## Data on AlGa2BN4 (P-42m): phonon-limited electron mobility at 300 K in the strained plane versus biaxial strain in the (001) plane

Calculations with PBEsol in Quantum ESPRESSO were used to determine at which biaxial strain in the (001) plane the phonon-limited electron mobility at 300 K in the strained plane of AlGa2BN4 (P-42m) comes to 981.2 cm²/(V s), within 5.0 cm²/(V s). Mobilities combine HSE06 bands (VASP) with GGA electron–phonon couplings (Quantum ESPRESSO). Runs are available at 0, +0.75, +1.5 and +2.25 % and at no other settings, which means the setting in question can only be one of these.

A first calculation at 0 % yields 859.2 cm²/(V s). The first run sat at one end of the available settings, and its value came out too low. That left settings on one side only, so the search moved to +1.5 %, which gave 967.2 cm²/(V s). The last step went in the right direction but not far enough, so the next run goes further, to +2.25 %, and gives 994.4 cm²/(V s). Although 981.2 cm²/(V s) falls between the results of the adjacent settings +1.5 % and +2.25 %, neither lies within the tolerance, so the search ends without a match. The best available setting is +2.25 %, giving 994.4 cm²/(V s), and interpolating linearly between the two results gives about +1.89 %.